Calculations with PBEsol in GPAW were performed for one candidate at a time, to identify which of 12 films that contain sulfur has an electron affinity of 3.70 eV within 0.08 eV. The table below lists the band gap of each candidate as known from earlier calculations.

```json
[
  {"candidate": "Sc2BiSBrO3(101)", "crystal structure": "–", "film": "7 Å, S at the surface", "band gap (eV)": 2.885},
  {"candidate": "Pb2TeS(010)", "crystal structure": "C2/m", "film": "4.4 Å", "band gap (eV)": 1.509},
  {"candidate": "Zn3Se2S(10-10)", "crystal structure": "–", "film": "10 Å, S at the surface", "band gap (eV)": 1.841},
  {"candidate": "AlPS4(100)", "crystal structure": "I-4", "film": "5.5 Å", "band gap (eV)": 2.787},
  {"candidate": "MgS(110)", "crystal structure": "rock salt", "film": "3.7 Å", "band gap (eV)": 2.117},
  {"candidate": "Hf2SO3(100)", "crystal structure": "–", "film": "10 Å, S at the surface", "band gap (eV)": 1.466},
  {"candidate": "Cd2SeS(11-20)", "crystal structure": "R3m", "film": "6.3 Å", "band gap (eV)": 1.595},
  {"candidate": "CaS(001)", "crystal structure": "rock salt", "film": "8.5 Å", "band gap (eV)": 2.389},
  {"candidate": "Si5S2O8(10-10)", "crystal structure": "–", "film": "7 Å, S at the surface", "band gap (eV)": 1.386},
  {"candidate": "CsTlP2S6(100)", "crystal structure": "Imm2", "film": "10.6 Å", "band gap (eV)": 1.620},
  {"candidate": "ScAgS2(11-20)", "crystal structure": "R3m", "film": "3.7 Å", "band gap (eV)": 1.924},
  {"candidate": "Ag3PS4(100)", "crystal structure": "Pmn2_1", "film": "7.5 Å", "band gap (eV)": 2.063}
]
```

Within films that contain sulfur, earlier results link a larger band gap to a smaller electron affinity in most cases. The candidates were chosen on this basis.

The calculation for Zn3Se2S(10-10), taken first, yields 4.02 eV.

To lower the result, a candidate with a larger band gap was selected: Ag3PS4(100), with 2.063 eV. It gives 3.65 eV.

This crystal is the one sought, and the search ends after two runs.